The question is which of 9 crystals that contain vanadium reaches a density of states near the Fermi level of 0.79 states/eV per atom, within 0.02 states/eV per atom. Each candidate is calculated in turn, with PW91 in VASP. The structures used here come from a relaxation with PBE. That step came first. The mean atomic mass is already known for each candidate:

| candidate | structure | mean atomic mass (u) |
|---|---|---|
| BaVS3 | P6_3/mmc | 56.9 |
| TiVC2 | R-3m | 30.7 |
| Ca3VAs2C | P-6m2 | 47.6 |
| VSi2 | P6_422 | 35.7 |
| V3Mn3Ga2N2 | P-4m2 | 48.5 |
| V3Ga2Co3N2 | P-4m2 | 49.7 |
| Hf3V2N5 | Immm | 70.7 |
| V2Si3C5 | P3m1 | 24.6 |
| TiVCN | R3m | 31.2 |

Earlier data on crystals that contain vanadium: mean atomic mass and density of states near the Fermi level mostly rise together. So a higher mean atomic mass points to a higher density of states near the Fermi level. This guides the selection. Start with V3Ga2Co3N2. The run gives 0.92 states/eV per atom. The result is too high. Next is a crystal with a lower mean atomic mass: VSi2, with 35.7 u. It gives 0.59 states/eV per atom. A straight line through the last two results puts the target at a mean atomic mass of about 44.2 u. Of the candidates left, Ca3VAs2C comes nearest with 47.6 u, and it gives 0.59 states/eV per atom. This is too low. The next choice is V3Mn3Ga2N2, whose mean atomic mass is higher, at 48.5 u. It gives 0.87 states/eV per atom. Status after four runs: no crystal found. The wanted mean atomic mass lies between 47.6 u and 48.5 u, according to the data and the search rule. No candidate left to try has a mean atomic mass in this window. The closest result came from V3Mn3Ga2N2 (0.87 states/eV per atom).